This search uses PBEsol in CP2K 2026.2 to find out at which shear strain between [001] and [110] the band gap of NbFeSb (half-Heusler) comes to 0.459 eV, within 0.005 eV. Runs can be done only at 0, +2.25, +4.5 and +6.75 %, and at no other settings.

The search opens with a run at 0 %. The result is 0.484 eV. Run one used an extreme setting, and its value was too high. That leaves settings on one side only, and +2.25 % comes next, giving 0.458 eV. That is within tolerance of the target, so the search stops here after two runs. To hit 0.459 eV exactly, interpolation between the runs suggests about +2.16 %.